In this exercise I search 11 crystals of space group Pmn2_1 for a bulk modulus of 186.14 GPa, within 6.00 GPa, calculating one candidate at a time with PET-MAD-S 1.6 in UPET 0.3.1. The table below lists the mean nearest-neighbour distance of each candidate, taken from earlier calculations.

| candidate | mean nearest-neighbour distance (Å) |
|---|---|
| Ag2PdSn | 2.846 |
| GaAlAs2 | 2.455 |
| GaAlN2 | 1.901 |
| Mg2GaAgSe2S2 | 2.391 |
| CdHgS2 | 2.549 |
| HgCdTe2 | 2.837 |
| Hf2SiC | 2.358 |
| HfTiN | 2.142 |
| RuWP2 | 2.415 |
| NbMoO4 | 1.975 |
| GaAlP2 | 2.365 |

In earlier results for crystals of space group Pmn2_1, the mean nearest-neighbour distance and the bulk modulus mostly move in opposite directions: a larger mean nearest-neighbour distance usually means a lower bulk modulus. I let this guide the search.

1. My first calculation is for Hf2SiC, which gives 136.54 GPa.
2. I need a higher value, so I go to a crystal with a smaller mean nearest-neighbour distance. For HfTiN, with 2.142 Å, I get 184.35 GPa.

It matches the target of 186.14 GPa within the tolerance, so this is the crystal I was looking for.